**ZnCu (CsCl type): adjusting biaxial strain in the (110) plane to reach a chosen density**

Task for ZnCu (CsCl type): tune the biaxial strain in the (110) plane until the density hits 8.81 g/cm³, within 0.02 g/cm³. All runs use vdW-DF-cx in SIESTA. The setup allows runs at -3.6, -2.4, -1.2 and 0 % and at no other settings.

At 0 % the calculation returns 8.67 g/cm³. We know that stretching a crystal usually lowers its density. With the value too low, the next setting is -2.4 %, and it returns 8.96 g/cm³. From the last two runs a straight line gives roughly -1.2 %. We take -1.2 % as the nearest setting. Result: 8.80 g/cm³. That is within the tolerance. The search takes three runs in total.

Here are the runs from this entry, in the order they ran.

```
strain (%)  density (g/cm³)
0                      8.67
-2.4                   8.96
-1.2                   8.80
```